**Matching a wanted density of states near the Fermi level within crystals of space group P4/mmm**

The goal is a crystal with a density of states near the Fermi level of 1.2 states/eV per atom. A deviation of up to 0.1 states/eV per atom is accepted. There are 10 crystals of space group P4/mmm to choose from. We calculate them one by one with r2SCAN in Quantum ESPRESSO 7.5. Before these calculations, the structures were relaxed with a different method, PBE. The known mean atomic mass of the candidates is as follows.

```
candidate  mean atomic mass (u)
ZrTiN2                    41.78
RhRe                     144.56
TiIrSi2                   74.06
Sr2TiRuO6                 42.02
MnAl                      40.96
AlCu                      45.26
CoNi6Pt                   75.77
FeNi2Mo                   67.30
NbCo2Ni                   67.37
NiPd                      82.56
```

Earlier work on crystals of space group P4/mmm shows a trend. A higher mean atomic mass mostly comes with a higher density of states near the Fermi level. The next candidate is chosen with this in mind. The search begins with NiPd, which gives a density of states near the Fermi level of 1.4 states/eV per atom. Since the result is too high, FeNi2Mo comes next. Its mean atomic mass of 67.30 u is lower. The calculation gives 0.7 states/eV per atom. The last two results define a straight line. It meets the target at a mean atomic mass of about 78.20 u. CoNi6Pt, at 75.77 u, is nearest among those left. It yields 1.2 states/eV per atom. This crystal meets the target of 1.2 states/eV per atom. No more candidates need testing.